### Screening crystals that contain oxygen by band gap

Among 17 crystals that contain oxygen, one with a band gap of 1.69 eV, within 0.20 eV, is sought. Each candidate gets a separate PBE calculation in VASP.

Earlier calculations give the formation energy of each candidate:

```
candidate,formation energy (eV/atom)
LaLuTa2O8 (P2),-3.2625
CsInSO (Pmm2),-1.0450
La3Si2N3O4 (Immm),-2.1947
CuHgPb2O4 (P4/mmm),-0.7127
Ba2SrZr2SnO9 (P3m1),-2.9341
HfGeO4 (P2_1/c),-2.5131
ZrTi2Pb3O9 (Pmm2),-2.3860
Sr2HfTiO6 (P4/mcc),-3.2655
Al3GaO6 (R3),-2.7125
MgCo2O4 (spinel),-1.5697
Sr2VInO6 (P4/mmm),-2.3321
Ba2HfO4 (I4/mmm),-3.1483
Li2TaNbO6 (P4/m),-2.5744
NiSnBi2O8 (C2/m),-0.9082
Ba2SrTi3O9 (P-3m1),-3.1050
Sr3PbO (Pm-3m),-1.4570
La2AlFeO6 (R-3),-2.7843
```

The choice draws on earlier results for crystals that contain oxygen: there, a higher formation energy usually comes with a smaller band gap. The first run, on Sr2HfTiO6, yields 2.58 eV. Too high, so the search moves to a higher formation energy and takes La2AlFeO6 (-2.7843 eV/atom), which yields 0.63 eV. The last two results, joined by a straight line, place the target at a formation energy of about -3.0459 eV/atom. Ba2SrTi3O9, at -3.1050 eV/atom, is nearest and gives 1.73 eV. With this result, the crystal sought is found after three runs.